Which of 9 crystals of space group P1 that contain sulfur has a Debye temperature of 233 K, within 5 K? We calculate Debye temperature for one candidate at a time, at the PET-MAD-S 1.6 level with UPET.

From earlier calculations, the volume per atom of every candidate is already known and is given in the following table.

```
candidate       volume per atom (Å³)
Mg4Ga2Ag2Se3S5                23.447
SiSn3Se7S                     29.936
AlTlCu2SeS3                   21.037
Ba2SeS3                       30.773
Sn4Se7S                       31.159
AlInCu2SeS3                   20.515
CdCu2SnSe2S2                  22.822
SiGeSeS3                      24.293
AlGaCu2SeS3                   19.241
```

The choice of candidates relies on a trend from earlier results for crystals of space group P1 that contain sulfur: a larger volume per atom mostly goes with a lower Debye temperature. The first candidate, AlInCu2SeS3, gives a Debye temperature of 298 K. A larger volume per atom is needed, and SiGeSeS3 (24.293 Å³) is calculated next, returning 270 K. The linear estimate for volume per atom is about 29.285 Å³. Of the remaining candidates, SiSn3Se7S (29.936 Å³) is nearest and returns 164 K. The search concluded without a match. Based on the results obtained and the rule guiding the selection, the desired crystal should have a volume per atom between 24.293 Å³ and 29.936 Å³, yet none of the remaining untried candidates falls within this range. The closest computed value, 270 K, was found for SiGeSeS3.